Al2PN (R3m): biaxial strain in the (0001) plane required for a given volume per atom

The biaxial strain in the (0001) plane is sought at which Al2PN (R3m) has a volume per atom of 14.630 Å³ (tolerance 0.050 Å³). Runs are done with PBE+D3(BJ) in VASP 6.6.1. Calculations are restricted to the settings -2, -1, 0, +1 and +2 %.

A first run at 0 % gives a value of 14.858 Å³. Status: the value is too high. It is known that stretching a crystal usually gives it more volume. Setting -1 % lies on the side this indicates, and its result is 14.640 Å³. This agrees with the target within tolerance, which ends the search.